InAs (zinc blende): share of As replaced by P needed for a given bulk modulus

InAs (zinc blende), bulk modulus. Want 65.04 GPa, within 0.80 GPa. Will scan share of As replaced by P. MACE-MPA-0 calculations in MACE. Settings are limited to 0, 25, 50, 75 and 100 %. Other values cannot be run.

First calculation at 0 % gives 52.54 GPa.
The first run used the setting at one end of the range. Its value was too low. Only settings on one side are left, so 50 % is next. It gives 60.94 GPa.
A line through the last two points hits the target near 74 %. Closest option is 75 %. Got 65.07 GPa.
The result is within the tolerance. The search is finished after three runs.